Searching among crystals that contain sulfur for a crystal with a chosen net spin moment per atom

Which of 10 crystals that contain sulfur has a net spin moment per atom of 1.0 μB, to within 0.1 μB? The net spin moment per atom is calculated for one candidate after another with PBE+U in VASP 6.6.1.

From earlier calculations, volume per atom is already known for each candidate:

| candidate | volume per atom (Å³) |
|---|---|
| BaGd2S4 (Pnma) | 26.64 |
| GdSBr (P2_1/c) | 27.44 |
| GdSClO4 (P2_1/c) | 15.19 |
| CrS2O6 (P2_1/c) | 14.65 |
| Co4SO7 (I-4m2) | 11.47 |
| NaCoS2O8 (Pnnm) | 13.23 |
| MnSO3F (P2_1/c) | 14.61 |
| Gd3Si2S8Br (C2/c) | 22.85 |
| Eu2TeS (P4/mmm) | 32.27 |
| SrEuSiS4 (P2_1/m) | 24.83 |

Guiding the choice is a rule from earlier results for crystals that contain sulfur: a larger volume per atom mostly comes with a larger net spin moment per atom.

A first calculation on BaGd2S4 yields 2.0 μB. Since the result is too high, Gd3Si2S8Br is chosen next for its smaller volume per atom of 22.85 Å³, and it gives 1.5 μB. Too high. Next is CrS2O6, whose volume per atom of 14.65 Å³ is smaller, with a result of 0.2 μB. The value lies below the target. A candidate with a larger volume per atom is needed. GdSClO4, at 15.19 Å³, gives 1.0 μB. With this result the crystal that was looked for has been found.